We have 11 crystals of four elements, and we want the one whose mean nearest-neighbour distance comes to 2.03 Å, give or take 0.03 Å. Each candidate gets its own PBEsol calculation in the unnamed code. The mean atomic mass is known for each crystal on the list:

| candidate | structure | mean atomic mass (u) |
|---|---|---|
| Ni3IrSi3Ge | Pm | 65.6 |
| Zn6Te2Se3S | P1 | 76.4 |
| ZrHf3Mo2N6 | R3 | 75.2 |
| CoNi2W2Si4 | P3m1 | 72.9 |
| AuCSN | R3m | 63.8 |
| Li3Ag3SbAs | P3m1 | 67.6 |
| NaLuRhSb | P-43m | 105.7 |
| BaSr3Sb2O | I4mm | 94.2 |
| Li2Mg2BiAs | Pmm2 | 57.7 |
| HfMo2Si2N5 | R3m | 49.7 |
| MgCoSn2O4 | Cm | 48.1 |

Earlier results give a useful rule for crystals of four elements: where the mean atomic mass is higher, the mean nearest-neighbour distance is mostly larger as well. We let this guide the choice. The first candidate is ZrHf3Mo2N6, which gives 2.22 Å. The result exceeds the target, so a lower mean atomic mass is needed. Li3Ag3SbAs has 67.6 u and gives 2.64 Å. Li3Ag3SbAs doesn't follow the rule of thumb, since its result lies further from the target. So there is more to it than the mean atomic mass. Since the value is above the target, a crystal with a lower mean atomic mass is chosen next. This is MgCoSn2O4, at 48.1 u, and it gives 2.05 Å. That matches the target of 2.03 Å, and we can stop after three runs.